My aim was to find a crystal among 15 crystals that contain arsenic with a transverse speed of sound of 3.502 km/s, allowing a deviation of 0.070 km/s. Each candidate was calculated separately with PBEsol in VASP 6.6.1. Since the mean atomic mass was already available for all candidates, I collected it in this table.

| candidate | mean atomic mass (u) |
|---|---|
| WAs (I4_1md) | 129 |
| Al5BAs6 (P3m1) | 50 |
| Ga3InAsP3 (P3m1) | 61 |
| Be2SiSnAs4 (I-4) | 58 |
| CdAsP (I2_12_12_1) | 73 |
| GaInCdSiAs4 (I-4) | 78 |
| MgZr2As3Cl (P4/mmm) | 67 |
| Ga3BAs4 (P-43m) | 65 |
| In4SbAs2P (I-42m) | 95 |
| Al6Sb2As3P (P31m) | 55 |
| ScCuAs2 (P4/nmm) | 65 |
| NbAsP (Cm) | 66 |
| Ta2AsP (Pc) | 117 |
| Ga3SbAs2 (P3m1) | 80 |
| B6SbAsP4 (C222) | 32 |

I chose the next candidate based on earlier results for crystals that contain arsenic, where a higher mean atomic mass usually comes with a lower transverse speed of sound. For ScCuAs2, the first candidate, I got a transverse speed of sound of 2.930 km/s. The value was too low. I therefore picked Al5BAs6, with a lower mean atomic mass of 50 u, and got 3.216 km/s. Using the last two results for a linear estimate, I expected the target at a mean atomic mass of about 35 u. Among the remaining crystals, B6SbAsP4 with 32 u was the nearest, and its result was 5.738 km/s. In the end, the search gave no crystal in the range I needed. My results and the search rule placed the wanted mean atomic mass between 32 u and 50 u, and none of the candidates still open to me has a value there. The nearest result I obtained belongs to Al5BAs6, with 3.216 km/s.